This page records a search for the share of S replaced by Se that brings the volume per atom of FeCo8S8 (Fm-3m) to 15.9 Å³ (tolerance 0.1 Å³), using PBE in SIESTA. I have 0, 37.5, 50, 75 and 100 % to choose from when setting up runs, and nothing in between.

I started at 50 %, which gives 15.0 Å³. The result is too low. I made a second run at 75 % to find the direction, and it gives 15.5 Å³. From a linear estimate over the last two runs, the target should be near 95 %. The nearest setting I can use is 100 %: 16.1 Å³. I stopped here without a setting that works. The neighbours 75 % and 100 % give results on either side of 15.9 Å³, and neither falls within the tolerance. 100 % comes closest with 16.1 Å³. Interpolating linearly between them gives about 92 %.